The aim is to determine the pressure for which CdS (wurtzite) attains a density of 4.92 g/cm³, within a tolerance of 0.01 g/cm³. The calculations are carried out in Quantum ESPRESSO 7.5 with PBE. Calculations are available only at the following settings: 0, 1, 2, 3 and 4 GPa.

At 0 GPa, the initial calculation yields 4.61 g/cm³. So far the result is too low. It is known that pressure raises the density. The search therefore moves to 1 GPa, which yields 4.69 g/cm³. A straight line through the last two runs reaches the target at about 3.9 GPa. The nearest available setting is 4 GPa, which gives 4.91 g/cm³. With this result inside the tolerance, the search is complete after three runs.